Matching a target electron affinity within single layers

Among 12 single layers, I look for one whose electron affinity is 2.753 eV within 0.040 eV. Each candidate gets its own LDA calculation in CP2K. For the structures, I used the result of a relaxation with PBE done before these runs. I list below the known band gap of the candidates, as obtained in earlier calculations.

| candidate | band gap (eV) |
|---|---|
| Sc4Te5Se | 0.357 |
| BiSb3Te4Se2 | 0.618 |
| GaCl3 | 3.626 |
| MgCdCl4 | 3.924 |
| ZnCdCl4 | 3.804 |
| MgZnCd2Cl8 | 3.859 |
| MnFeP2Se6 | 0.307 |
| MgSnP2S6 | 1.845 |
| InCl3 | 3.507 |
| CrSiS3 | 0.853 |
| AlCl3 | 5.346 |
| GeBiSbTe4 | 0.845 |

In earlier results for single layers, the electron affinity mostly went down when the band gap went up. This guides the search. First I calculate MnFeP2Se6 and get 4.678 eV. Above the target. A crystal with a larger band gap comes next, AlCl3 with 5.346 eV, giving 2.760 eV. That matches the target of 2.753 eV within the tolerance, and I stop after two runs.